Search over biaxial strain in the (001) plane for Na2AgBi3S6 (C2/m). Goal: density = 5.685 g/cm³ within 0.005 g/cm³. Runs: PBE, the unnamed code. Runs are available only at -1, -0.5, 0, +0.5 and +1 %.

First run at 0 % gives 5.649 g/cm³. The result is too low, and stretching a crystal usually lowers its density. That points to -0.5 %, which was run next and gives 5.674 g/cm³. Still short of the target. Further on at -1 % gives 5.698 g/cm³. No setting meets the tolerance. -1 % and -0.5 % are neighbouring settings and the target of 5.685 g/cm³ lies between their results, but neither is close enough. Closest: -0.5 %, at 5.674 g/cm³. Linear interpolation between the two reaches the target at about -0.73 %.